Adjusting the share of Sc replaced by Y to obtain a given Poisson's ratio in ScN (rock salt)

The aim here is to find the share of Sc replaced by Y that gives ScN (rock salt) a Poisson's ratio of 0.192 within 0.001. All calculations were done with PBEsol in VASP 6.6.1. Only 0, 25, 50, 75 and 100 % can be used as settings.

The first run, at 100 %, gives 0.200. First run: an extreme setting, and the value is too high. There is nothing further out in that direction, so the search moves the other way. 75 % gives 0.199. The change was in the right direction but too small. Going further, to 25 %, gives 0.196. Since the last step did not go far enough, I moved on to 0 % and obtained 0.191. The value is within the tolerance, so the search was complete after four runs.

Below, each run mentioned in the text appears in the order in which I performed it.

| share replaced (%) | Poisson's ratio |
|---|---|
| 100 | 0.200 |
| 75 | 0.199 |
| 25 | 0.196 |
| 0 | 0.191 |